For HfTiO4 (C2), the biaxial strain in the (001) plane is varied until the strain normal to the plane is -1.660 % within 0.200 %. Each run is an optB88-vdW calculation in SIESTA 5.4.2. Runs are possible only at -2, -1, +1 and +2 %.

At -2 % the result is 2.775 %.

A crystal that is stretched in a plane usually gets thinner across it. With the current value too high, that points to -1 %, which gives 1.390 %.

Drawing a straight line through the last two results puts the target near +1.2 %. Next run at +1 %, the nearest available, gives -1.178 %.

Moving further in the same direction, to +2 %, gives -2.318 %.

Search ends without a match. -1.660 % lies between the results of the neighbours +1 % and +2 %, yet both miss the tolerance. +1 % comes closest at -1.178 %, and linear interpolation puts the target near +1.4 %.